Runs with PBEsol in Quantum ESPRESSO 7.5 are used to find the thickness of a film with (100) faces at which the mean nearest-neighbour distance of VO2 (rutile) equals 1.825 Å within 0.001 Å. Calculations are available only at the following settings: 4.5, 6.8, 9.1 and 11.3 Å.

The search begins at 6.8 Å, with a result of 1.822 Å. The result falls short of the target. A second run at 4.5 Å, needed to find the direction, yields 1.786 Å. That moved away from the target. A run on the other side, at 9.1 Å, gives 1.825 Å. The search is complete, since the result now meets the target of 1.825 Å within the tolerance. It used three runs.